The task was to identify which of 10 crystals of 5 elements has an effective electron mass of 0.203 mₑ within 0.010 mₑ. The effective electron mass was computed successively for individual candidates with PBE in VASP.

Values of the band gap from earlier calculations are collected for all candidates in the following table.

```
candidate	structure	band gap (eV)
SrLi2MgP2O8	P-3	5.7
Na3Ta2AgSb2O12	R3	2.0
RbHf2AlS4O2	Cmmm	0.6
Sc2GaInCd2C4	I-42m	0.4
SrCaLi8B4O12	P2/m	4.6
BaSrCa2Ti4O12	I4/mmm	1.8
Zn2Al2GaInO8	Cm	1.8
YScAl8In2N12	Cm	2.5
MgZn3Cd2Hg2Se8	Cm	0.4
BaCaLaAsO6	F-43m	3.5
```

Earlier results establish a tendency within crystals of 5 elements: those with a larger band gap mostly have a larger effective electron mass. The candidates were chosen with this in mind.

The first candidate, YScAl8In2N12, gives an effective electron mass of 0.293 mₑ. As the result exceeds the target, we turned to a crystal with a smaller band gap, namely BaSrCa2Ti4O12 (1.8 eV), which yields 0.571 mₑ. The value for BaSrCa2Ti4O12 departs further from the target, against the expected trend, so the band gap evidently does not determine the outcome alone. With the value above the target, the search moved to Sc2GaInCd2C4, a crystal with a smaller band gap (0.4 eV), which gives 0.202 mₑ. The result lies within the tolerance, and this crystal is therefore the one sought.